Our question is which of 11 crystals of four elements has an effective electron mass of 0.14 mₑ, allowing a tolerance of 0.02 mₑ. We calculate the effective electron mass with r2SCAN in the unnamed code, one candidate after another. The structures used here were not relaxed with the same method but had been relaxed beforehand with PBEsol.

Earlier calculations have already provided the minimum direct gap for every candidate, as shown in the table below.

```json
[
  {"candidate": "AlGa5As3P3", "structure": "Cm", "minimum direct gap (eV)": 1.55},
  {"candidate": "ZrTiGe2O6", "structure": "Pmm2", "minimum direct gap (eV)": 2.45},
  {"candidate": "Si2GeSnO8", "structure": "Imm2", "minimum direct gap (eV)": 3.41},
  {"candidate": "BaCaHf2O6", "structure": "Pm", "minimum direct gap (eV)": 4.40},
  {"candidate": "AlGa2In2As5", "structure": "R3m", "minimum direct gap (eV)": 0.54},
  {"candidate": "YAlGaN3", "structure": "P3m1", "minimum direct gap (eV)": 2.25},
  {"candidate": "Ba3ZrTi2O9", "structure": "P4/mmm", "minimum direct gap (eV)": 2.36},
  {"candidate": "Ba2SnPbO6", "structure": "I4/m", "minimum direct gap (eV)": 0.84},
  {"candidate": "HfSiSn2O8", "structure": "P3m1", "minimum direct gap (eV)": 3.53},
  {"candidate": "BaCaSn2O6", "structure": "Pm", "minimum direct gap (eV)": 2.18},
  {"candidate": "GaInCdO4", "structure": "R3m", "minimum direct gap (eV)": 1.22}
]
```

For crystals of four elements, earlier results suggest that a larger minimum direct gap usually goes together with a larger effective electron mass. This gives us a useful hint about which candidate to try next.

To get started, we calculate YAlGaN3 and obtain 0.21 mₑ. To bring the value down toward the target, we pick a crystal with a smaller minimum direct gap, namely BaCaSn2O6 with 2.18 eV. It yields 0.22 mₑ. Contrary to the rule, BaCaSn2O6 takes us further from the target. Clearly the minimum direct gap alone does not decide the outcome, so we carry on. Since the result is too high, the next candidate should have a smaller minimum direct gap. AlGa5As3P3, at 1.55 eV, gives 0.14 mₑ. That is close enough to 0.14 mₑ, which makes this crystal the one we wanted. We needed three runs to find it.